The task is to find, among 12 crystals of space group P4/mmm that contain barium, one whose volume per atom is 86.81 Å³ within 2.00 Å³. Calculations use PBE in the unnamed code, one crystal at a time. The table gives the known mean atomic mass for every candidate.

```
candidate  mean atomic mass (u)
BaCd3Se4                     99
BaBr3                        94
Ba                          137
Ba2TeS                      109
Ba2SnC6                      52
CsBa                        135
BaMoC2                       64
BaCaGe2                      81
BaAuSn                      151
BaGaSiCl                     68
KBa                          88
BaCaBr4                      83
```

The choice is guided by earlier results for crystals of space group P4/mmm that contain barium: where the mean atomic mass is higher, the volume per atom is mostly larger as well.

1. Calculated first, BaCaBr4 has a volume per atom of 53.81 Å³.
2. Below the target. A higher mean atomic mass is tried with CsBa (135 u), which gives 85.45 Å³.

That matches the target of 86.81 Å³, so this is the crystal sought. The search ends after two runs.